**The pressure at which ZrHfPb2O6 (R3m) attains a prescribed minimum direct gap**

The target is a minimum direct gap of 2.94 eV for ZrHfPb2O6 (R3m), with a tolerance of 0.01 eV. The pressure is varied between runs, each calculated with PBE in GPAW 26.7.0. At settings other than 0, 1.5, 3 and 6 GPa, no runs could be done.

The calculation at 3 GPa serves as a starting point and gives 2.98 eV. Being too high, the result calls for a change of setting whose direction is not yet known. The run at 1.5 GPa gives 3.01 eV.

A straight line fitted through the two latest points meets the target near 5.0 GPa. The closest setting available, 6 GPa, yields 2.94 eV. The deviation from the target is now within the tolerance, and the search is concluded.